How the biaxial strain in the (001) plane sets the volume per atom of WP2 (Cmc2_1)

Our aim is a volume per atom of 14.515 Å³ for WP2 (Cmc2_1), within 0.040 Å³, by choosing the biaxial strain in the (001) plane. We find the right setting through r2SCAN calculations done with the unnamed plane-wave code. Only the following settings can be computed: -2, -1, 0, +1 and +2 %.

The first run, at 0 %, gives 14.785 Å³.

We know that stretching a crystal usually gives it more volume. With the current value too high, this points to −2 % as the next setting, and the run there gives 14.395 Å³.

By a linear estimate through the last two runs, the target lies near −1.4 %. The run at −1 %, the nearest available setting, gives 14.588 Å³.

The search ends without a matching setting. The settings −2 % and −1 % are neighbours, and the target of 14.515 Å³ lies between their results, but neither result falls within the tolerance. The closer of the two is −1 %, with 14.588 Å³. A straight line between the two results would reach the target at about −1.4 %.